The aim was a minimum direct gap of 2.81 eV for MgZnO2 (R-3m), within 0.01 eV, by adjusting the biaxial strain in the (0001) plane. All runs were rev-vdW-DF2 calculations in CP2K. Bear in mind that the only settings available for runs are -4.5, -3, -1.5 and 0 %.

A first calculation at 0 % came out at 2.56 eV. The opening run took the setting at one limit of the range and fell short. Every remaining candidate therefore lay on one side, and -1.5 % came next, giving 2.65 eV.

Going by a straight line through the two most recent runs, the target should lie near -4.2 %. I used the nearest available setting, -4.5 %, which gave 2.81 eV. That falls within the tolerance, so no further runs were needed.